**Choosing the biaxial strain in the (001) plane that gives Co3Ni5B4 (Amm2) a target volume per atom**

Here is a search problem. For Co3Ni5B4 (Amm2), at which biaxial strain in the (001) plane does the volume per atom come to 8.624 Å³ within 0.010 Å³? The runs use PBE in Quantum ESPRESSO. Only the settings -3, -2, -1 and 0 % are open to us, so we work with these.

Run one is at −2 % and yields 8.532 Å³. So far the result is too low. Here it helps that stretching a crystal usually gives it more volume. Following that, we move to −1 %, which gives 8.630 Å³. That is close enough to the target of 8.624 Å³, and we can stop. If we interpolate between the runs, the value 8.624 Å³ itself lies at about −1.06 %.